This search covers 15 crystals of three elements. The target formation energy is −2.902 eV/atom, with a tolerance of 0.090 eV/atom. One candidate at a time is calculated with PBE+U, using VASP. Earlier calculations give the volume per atom of each candidate. The table lists them.

```
candidate  structure  volume per atom (Å³)
Co6OF11         Amm2                  11.8
FeAg6O4       P6_3mc                  15.2
EuHg2P4         Fddd                  23.7
V2OsO6      P4_2/mnm                  10.7
FeAuF3          C2/c                  14.8
LiMn11O17        R3m                  13.5
GdNi9Si2    I4_1/amd                  12.3
CrAgF5        P2_1/c                  14.4
Gd3Ni6Pb2      Im-3m                  18.2
Gd2Fe17B3       R-3m                  12.5
Li5NiF8         C2/m                  10.2
GdPtSn3        Pm-3m                  23.9
Ca4Ni9O17         C2                  11.4
Na3V3O8        P-3m1                  13.4
Ni2As2O7        C2/m                  12.1
```

Earlier results for crystals of three elements show a pattern. Those with a larger volume per atom mostly have a higher formation energy. This guides our choice among them.

Gd2Fe17B3 is the first candidate. It gives a formation energy of −0.073 eV/atom. This is above the target. A smaller volume per atom should help. Li5NiF8 has a volume per atom of 10.2 Å³, and its result is −2.847 eV/atom. The value meets the target of −2.902 eV/atom. The search ends with this crystal.